Which share of O replaced by N gives In2Si2O7 (C2/m) a gap between filled and empty levels of 0.174 eV within 0.040 eV? Runs with LDA in Quantum ESPRESSO answer this. The available settings are limited to 0, 4.76, 7.14 and 14.29 %.

The first run, at 0 %, gives 3.122 eV.

The first run used the extreme setting, and its value was too high, so only settings on one side remain. Next is 7.14 %, giving 0.274 eV.

Correct direction but too small a step. Run at 14.29 % gives 0.185 eV.

That matches 0.174 eV within tolerance, and the search stops here, after three runs.